## The change in volume per atom of Nb2WC3 (P-3m1) as a function of pressure

We want to find the pressure at which the change in volume per atom of Nb2WC3 (P-3m1) comes to -2.242 %, to within 0.100 %, and use PBE calculations in GPAW 26.7.0 for this purpose. The calculations can only be run at the following settings: 2.5, 5, 7.5 and 10 GPa.

The search begins at 2.5 GPa, where the value is -0.754 %. Since the first run, made at the end of the range, gave a value that was too high, every setting that could lower it lies on the same side. We take 5 GPa next and find -1.482 %. A straight line through the last two runs reaches the target at about 7.6 GPa. The nearest setting available is 7.5 GPa, which gives -2.183 %. This result is close enough to the target of -2.242 %, and the search stops after three runs.